At which shear strain between [110] and [001] does the mean nearest-neighbour distance of BaCaTi2O6 (P4/mmm) reach 2.120 Å, within 0.002 Å? I answer this question with calculations using PBE in the unnamed code. The available data are limited to the settings 0, +1.8, +3.6 and +5.4 %.

A first calculation at +1.8 % yields 2.091 Å. The result falls short of the target. To learn which way to proceed, I ran a second calculation at 0 %, with the result 2.119 Å. With this result inside the tolerance, no further runs are needed. The search took two runs.